For Rb6BiAs (P4/mmm), the change in volume per atom should reach -17.482 %, within 0.800 %. The pressure needed is found with PBE in VASP 6.6.1. Calculations are available only at 1.5, 3, 4.5 and 6 GPa.

Starting at 1.5 GPa, the value is -10.705 %. At the first setting, which lies at one end of those available, the value is too high. It follows that the next candidate is 4.5 GPa. This run gives -22.083 %. A straight line through the last two runs reaches the target at about 3.3 GPa. The nearest available setting, 3 GPa, gives -17.312 %. This meets the target of -17.482 % within the tolerance after three runs.

The table below lists all runs in the order in which they were made.

```
pressure (GPa)  change in volume (%)
1.5                          -10.705
4.5                          -22.083
3                            -17.312
```